# Screening of crystals that contain arsenic for a target effective electron mass

The task is to find which of 11 crystals that contain arsenic has an effective electron mass of 1.295 mₑ, within 0.030 mₑ. The effective electron mass is calculated for one candidate at a time with PBE in VASP. Values of band gap for each candidate, from earlier calculations, are listed below.

| candidate | structure | band gap (eV) |
|---|---|---|
| Al2In2SbAsP2 | Pmm2 | 0.534 |
| LiAsF6 | R-3 | 5.016 |
| Al3AsP2O12 | C2 | 4.416 |
| Al4Ga2InAs6P | Cm | 0.938 |
| Cs3SbAsBr9 | P3m1 | 2.035 |
| LiCdAsO4 | I-4 | 2.556 |
| Al2GaIn5As2P6 | Cm | 0.408 |
| Al3GaSbAs2P | Cm | 0.546 |
| AlGa6As5P2 | Cm | 0.708 |
| Ta2PbAs2O9 | I4/mmm | 1.819 |
| AlGa3In2As3P3 | P1 | 0.715 |

Earlier results show that effective electron masses of crystals that contain arsenic mostly rise with their band gaps. The choice of candidates follows this.

1. The first candidate is Ta2PbAs2O9. Its effective electron mass comes out as 0.479 mₑ.
2. Too low. Moving to a larger band gap, the next run is LiAsF6 (band gap 5.016 eV), with a result of 1.276 mₑ.

The crystal therefore matches the target, and no further candidates are needed.